At which biaxial strain in the (001) plane does the strain normal to the plane of Co2Pd (Immm) reach 3.5 %, within 0.3 %? We answer this with PBEsol calculations in VASP 6.6.1. Runs can be carried out at -3, -1.5, +1.5 and +3 % but not in between or beyond these settings.

A first calculation at +1.5 % yields -1.4 %. It is well established that a crystal that is stretched in a plane usually gets thinner across it. With the current value too low, the sensible next choice is -1.5 %, and it yields 1.6 %. A linear estimate through the two most recent results points to about -3.4 %. At -3 %, the nearest setting available, we get 3.4 %. With the result inside the tolerance around the target of 3.5 %, the search is complete.